# HfSi4Ge4C (R3m): volume per atom against pressure

Which pressure brings the volume per atom of HfSi4Ge4C (R3m) to 18.2 Å³, within 0.1 Å³? r2SCAN calculations in VASP 6.6.1 give the answer. Calculations can be done at 0, 2.5, 5 and 7.5 GPa and at no other settings.

At 2.5 GPa, the first run gives 18.7 Å³. The value so far is too high. Since pressure lowers the volume per atom, the next run uses 5 GPa, which gives 18.2 Å³. With 18.2 Å³ at 5 GPa, the target is reached after two runs.